Search over strain along [0001] under uniaxial stress for a set minimum direct gap in Li2TaNbO6 (R3)

We want the strain along [0001] under uniaxial stress that brings the minimum direct gap of Li2TaNbO6 (R3) to 6.14 eV, give or take 0.01 eV. Calculations with GLLB-SC, run in GPAW, are used to find it. The geometries used here come from an earlier relaxation with PBEsol. For reference, the available settings are -3, -2, -1 and 0 %, and no others.

At 0 % the calculation returns 6.09 eV. As the opening run used the end-most setting and the result was too low, the search can only go one way from here. -2 % gave 6.14 eV. That is within the tolerance of the target, so the search stops here after two runs.